Using PBEsol in VASP 6.6.1, we look for the biaxial strain in the (100) plane at which Fe2Co3Pt (Cmmm) reaches a volume per atom of 11.40 Å³, allowing a deviation of 0.02 Å³. Runs exist for -1.6, -0.8, 0, +0.8 and +1.6 % and for no other settings, so the question has to be answered on this grid.

At 0 %, the starting point, the result is 11.66 Å³. Our current result is too high. We know from physics that stretching a crystal usually gives it more volume. This points to −0.8 % as the next setting, and the calculation gives 11.54 Å³.

Drawing a straight line through the last two results, we expect the target near −1.73 %. We run the closest available setting, −1.6 %, and obtain 11.41 Å³. With 11.41 Å³ at −1.6 %, the target of 11.40 Å³ is met, and the search ends after three runs.

The runs described above are listed in the next table in the order in which they were made.

| strain (%) | volume per atom (Å³) |
|---|---|
| 0 | 11.66 |
| −0.8 | 11.54 |
| −1.6 | 11.41 |